Our goal here is a density of 4.39 g/cm³ for Si2Ge3 (R-3m), within 0.02 g/cm³. We vary the biaxial strain in the (0001) plane and calculate each setting with Tersoff in LAMMPS. The runs are limited to -2.4, -1.2, 0, +1.2 and +2.4 %, and nothing in between.

We start at 0 % and get 4.23 g/cm³. Right now we are too low. Here the physics helps: stretching a crystal usually lowers its density. That points us to -1.2 %, which gives 4.31 g/cm³. If we draw a straight line through the last two points, it reaches the target near -2.4 %. We run the closest available setting, -2.4 %, and get 4.39 g/cm³. This one lands close enough to 4.39 g/cm³, inside the tolerance, and the search ends.